The aim here is a band gap of 3.929 eV for Mg2ZnO3 (P-6m2), to within 0.004 eV, by adjusting the strain along [1-100] under uniaxial stress. Each trial is a calculation with GLLB-SC in GPAW. Before these calculations, each structure was relaxed with another method, PBE. The calculations can only be carried out at a fixed set of settings, namely -1.2, 0, +1.2 and +2.4 %.

A first calculation at 0 % yields 3.917 eV. The value is below the target, but from one run we cannot yet tell which way the setting should change. A second run at +1.2 % gives 3.890 eV.

The wrong direction, as it turned out. A run at -1.2 %, on the other side, yields 3.938 eV. Two adjacent settings, -1.2 % and 0 %, produce results on opposite sides of 3.929 eV, but both are too far from it to count. The search therefore finds no suitable setting. The closest result belongs to -1.2 %, at 3.938 eV, and linear interpolation between the two puts the target near -0.7 %.